### Finding the strain along [001] under uniaxial stress that sets the uniaxial stress of WP2 (C2/m)

At which strain along [001] under uniaxial stress does the uniaxial stress of WP2 (C2/m) reach 6.76 GPa, within 0.70 GPa? Calculations with PBE in VASP answer this. Only the values -2.4, -1.2, +1.2 and +2.4 % can be sampled in the calculations.

A first run at -1.2 % yields -3.41 GPa.

The last value was too low. It is known that more stretching needs more tensile stress. This points to +1.2 % as the next setting. The run gave 3.48 GPa.

The last two runs, joined by a straight line, point to about +2.3 %. At +2.4 %, the nearest available setting, the result is 6.92 GPa.

This is within the tolerance of the target. The search ends here.